# Crystals of space group Cm: selection by formation energy

Task: find which of 9 crystals of space group Cm has a formation energy of -0.86 eV/atom, within 0.05 eV/atom. The formation energy is calculated for one candidate at a time with PBEsol in VASP.

For each candidate, the volume per atom from earlier calculations is as follows.

| candidate | volume per atom (Å³) |
|---|---|
| AlIn4As5 | 27.051 |
| AlGa2Au3Te6 | 30.162 |
| Al3Ga3InN7 | 11.484 |
| Al6NiPt3Ru2 | 13.424 |
| MgZnCd4O6 | 14.616 |
| SrHfTaNbO8 | 13.797 |
| Co3Ni3Sn4S4 | 15.303 |
| Sc5InN6 | 13.421 |
| Pd8Si5Ge3 | 15.028 |

Earlier results for crystals of space group Cm show that those with a larger volume per atom mostly have a higher formation energy. This guides the choice of candidates.

First candidate: Co3Ni3Sn4S4. Calculated formation energy: -0.45 eV/atom.

Too high. Moving to a smaller volume per atom, Al3Ga3InN7 (11.484 Å³) is calculated and yields -0.88 eV/atom.

This is the crystal that was looked for, and the search ends.